**Search among crystals that contain tin for a given density**

The task is to find which of 14 crystals that contain tin has a density of 5.45 g/cm³, within 0.20 g/cm³. The density is calculated for one candidate at a time with SevenNet-l3i5 in SevenNet.

The following table gives the known mean atomic mass of each candidate.

| candidate | mean atomic mass (u) |
|---|---|
| Si3Sn2C (P321) | 55.6 |
| Si4SnC5 (I-4) | 29.1 |
| La2TiSnO6 (R-3) | 54.0 |
| NiCuAg2Sn2 (Immm) | 95.9 |
| Ni2CuAuSn4 (P2/m) | 106.6 |
| Ge3Sn3N8 (P-6) | 49.0 |
| Si2Ge11Sn3 (Pm) | 75.7 |
| GeSnO3 (cubic perovskite) | 47.9 |
| SnC2O6 (C222) | 26.5 |
| TiSnN2 (R-3m) | 48.6 |
| Sn2Pb4Sb2O13 (Imm2) | 72.3 |
| Hf3SnO8 (Amm2) | 65.2 |
| MgHgGeSnO6 (R3) | 51.2 |
| Ba3SrSn4O12 (Pmm2) | 58.3 |

Earlier results for crystals that contain tin show that those with a higher mean atomic mass mostly have a higher density. This trend guides the choice of candidates here. Starting with SnC2O6, the result was 3.50 g/cm³. The value lies below the target. The next calculation was for Ge3Sn3N8, which has a higher mean atomic mass (49.0 u), and the result was 5.47 g/cm³. This identifies the crystal in question, and no further candidates were examined.